## A screen of crystals that contain cadmium by mean nearest-neighbour distance

The goal was to find, among 14 crystals that contain cadmium, a crystal with a mean nearest-neighbour distance of 1.470 Å, give or take 0.030 Å. Candidates were calculated one by one with r2SCAN+D3(BJ)-ATM in the unnamed code. For each candidate, the mean atomic mass was known beforehand:

```
candidate        structure  mean atomic mass (u)
Mg3ZnCd2Se3S3         P31m                    58
Y2CdS4              spinel                    60
CdBiBrO2            P2_1/m                    87
Mg3Zn2CdSe3S3         P31m                    54
MgZn3Cd2O6            P31m                    45
CdSe           zinc blende                    96
InCd3           Cu3Au type                   113
Mg2Zn3CdO6            P31m                    38
ZnCdC2O6               R-3                    30
Cd2GeSnAs4             I-4                    89
Cd2AgCCl            P4/mmm                    76
Mg3Cd2O5              Immm                    38
Mg3CdSe4             P-43m                    63
CdO               P4_2/mnm                    64
```

Earlier results for crystals that contain cadmium showed that those with a higher mean atomic mass mostly had a larger mean nearest-neighbour distance, and this guided the choice.

1. The calculation for Cd2GeSnAs4, the first candidate, gave 2.511 Å.
2. The value was too high, pointing to a lower mean atomic mass. The next candidate, Mg2Zn3CdO6 with 38 u, gave 1.974 Å.
3. That was too high, so the next candidate had a lower mean atomic mass: ZnCdC2O6, with 30 u. It gave 1.468 Å.

With that result, the search had found its crystal after three runs.